Finding the strain along [0001] under uniaxial stress that gives SrCaTeS (R3m) the wanted uniaxial stress

The uniaxial stress of SrCaTeS (R3m) depends on the strain along [0001] under uniaxial stress. Target: -1.15 GPa, tolerance 0.10 GPa. Each run is a PBE calculation in SIESTA. Runs are possible at -2, -1, +1 and +2 % only.

The first run is at +1 %. It gives 0.57 GPa. Current result: too high. From physics, more stretching needs more tensile stress. So the search moves to -1 %. Result: -0.57 GPa.

The last two points, joined by a straight line, hit the target near -2.0 %. Next run: -2 %. Result: -1.12 GPa. This falls within the tolerance, and the search is done.